We determine, through calculations with mBJ in VASP, the pressure at which the band gap of GeSiC2 (P-6m2) equals 0.24 eV within 0.04 eV. The crystal structures used here had been relaxed beforehand with a different method, PBE+D3(BJ). Because the runs could be performed only at 0, 2, 4 and 8 GPa, the search for the wanted value is restricted to these settings.

Starting at 0 GPa, the calculation returns 0.82 eV. With the first run at a limit of the range and its value too high, the search could move in one direction only. It turned next to 2 GPa, and the result was 0.49 eV. A straight line through the last two runs reaches the target at about 3.5 GPa. The nearest available setting is 4 GPa, which gives 0.25 eV. This lies within the tolerance, so the search ends here.

The following table summarizes each of the runs described above, listed in the order they were made.

| pressure (GPa) | band gap (eV) |
|---|---|
| 0 | 0.82 |
| 2 | 0.49 |
| 4 | 0.25 |